The aim was to find which of 16 crystals that contain hafnium has a bulk modulus of 216 GPa to within 9 GPa. Candidates were calculated one after another with UPET at the PET-MAD-S 1.6+D3(BJ) level. Below, the volume per atom known from earlier calculations is tabulated for each of the candidates.

| candidate | structure | volume per atom (Å³) |
|---|---|---|
| HfSiC2 | P3m1 | 12.97 |
| HfNF | half-Heusler | 11.21 |
| Ba2Hf2N3F3 | P-4m2 | 15.35 |
| NaLiHfMoO6 | R3 | 11.39 |
| HfSnI8 | P2 | 39.89 |
| ZrHf3Se2S6 | Pm | 23.16 |
| HfSi3O8 | P2/m | 8.84 |
| HfO2 | P4_2/nmc | 11.02 |
| ZrHfBr7Cl | P1 | 31.65 |
| HfSiC2 | P6_3mc | 12.98 |
| HfSnO4 | P-42_1m | 12.24 |
| ZrHfBr4Cl4 | P2 | 29.95 |
| HfGeSeS3 | P3m1 | 21.76 |
| Hf2SeS3 | Cm | 23.09 |
| HfTiBr6Cl2 | P2 | 29.93 |
| HfSe2 | Pa-3 | 23.49 |

For crystals that contain hafnium, earlier results indicate that the bulk modulus is mostly lower when the volume per atom is larger. This relation was applied in selecting the candidates.

The search was started with HfSnI8, giving 13 GPa.

Since the value fell short of the target, HfGeSeS3, with a smaller volume per atom of 21.76 Å³, was calculated next, yielding 36 GPa.

A crystal with a smaller volume per atom was required, since the result was too low. For HfSi3O8, with 8.84 Å³, the calculation yielded 278 GPa.

According to a linear estimate, the target corresponded to a volume per atom of about 12.15 Å³. The next candidate was HfSnO4 (12.24 Å³), which gave 219 GPa.

Since this result lies within the tolerance, the search was concluded with this crystal.